**The formation energy across crystals that contain zirconium: a search for a set value**

Among 13 crystals that contain zirconium, one with a formation energy of -3.24 eV/atom to within 0.10 eV/atom is sought. Candidates are calculated one after another, using PBEsol in GPAW 26.7.0.

For each candidate, the mean atomic mass is known in advance. The values are as follows.

| candidate | structure | mean atomic mass (u) |
|---|---|---|
| ZrSeSN2 | I-4m2 | 46 |
| ZrAs | NiAs type | 83 |
| ZrSnPb2O6 | R3m | 72 |
| Zr3Cu4Si2 | P-62m | 65 |
| BaZr2SnO6 | P4/mmm | 53 |
| ZrVF6 | Fm-3m | 32 |
| ZrTaC2 | P-6 | 74 |
| Zr6ZnCu | Pm-3 | 85 |
| ZrO | rock salt | 54 |
| ZrSn3Te8 | R-3m | 122 |
| ZrCu | R-3m | 77 |
| ZrGe2 | Cmcm | 79 |
| Sr2ZrPbO6 | Fm-3m | 57 |

Among crystals that contain zirconium, a higher mean atomic mass has in earlier results mostly gone with a higher formation energy, and the choice is made accordingly.

The first calculation, for Zr6ZnCu, gives -0.09 eV/atom. The result is too high. The next candidate therefore has a lower mean atomic mass: ZrVF6, at 32 u, which gives -3.27 eV/atom. The value is within the tolerance of the target, so this is the crystal that was looked for, and two runs were needed.